At which strain along [001] under uniaxial stress does the density of WMoB8 (C2/m) come to 7.17 g/cm³, within 0.01 g/cm³? Calculations with PBEsol in GPAW 26.7.0 answer this. Calculations can be carried out for -1.2, 0, +1.2 and +2.4 % only, and at no other setting.

At +2.4 %, the first result is 7.12 g/cm³.

Value so far: too low. Known behaviour: stretching a crystal usually lowers its density. Next setting: +1.2 %, result 7.17 g/cm³. This is within tolerance of the target, and the search ends.